Selecting from crystals of space group Cm by volume per atom

This section describes a search among 11 crystals of space group Cm for a volume per atom of 21.90 Å³, within a tolerance of 0.70 Å³. Each candidate was calculated in turn with PET-OMAD-S as implemented in UPET. The following table gives the known mean atomic mass of each candidate.

| candidate | mean atomic mass (u) |
|---|---|
| Ga3As2P | 65.00 |
| Ge9Sn | 77.24 |
| Mg2Hg2Te3Se | 113.95 |
| Si3Ge6Sn2Pb | 80.39 |
| TaNb3As2N2 | 79.69 |
| Ga3InBiSb2P | 100.93 |
| AlGa4InN6 | 42.06 |
| AlIn5Sb4As2 | 103.16 |
| TaNbWP3 | 91.77 |
| ZnCd3Se3S | 83.95 |
| CrW3O12 | 49.72 |

Earlier results for crystals of space group Cm show that those with a higher mean atomic mass mostly have a larger volume per atom. We use this to guide the choice of candidates.

The search begins with Si3Ge6Sn2Pb. Its volume per atom is 25.03 Å³. The value lies above the target. A crystal with a lower mean atomic mass is therefore next: Ga3As2P, whose mean atomic mass is 65.00 u. It gives 21.79 Å³. With this result, the crystal is identified after two runs.